The target is a volume per atom of 24.759 Å³ ± 0.100 Å³ for AuSb2 (Pa-3). The pressure is varied, and each setting is evaluated with PBE in GPAW. Runs can be carried out at 0, 2, 4 and 8 GPa and at no other settings.

Starting at 0 GPa gave 25.979 Å³.

Because pressure lowers the volume per atom, a result that is too high indicates on which side the next setting lies. 4 GPa was therefore run, giving 24.758 Å³.

The target is thus reached at 4 GPa, with 24.758 Å³, after two runs.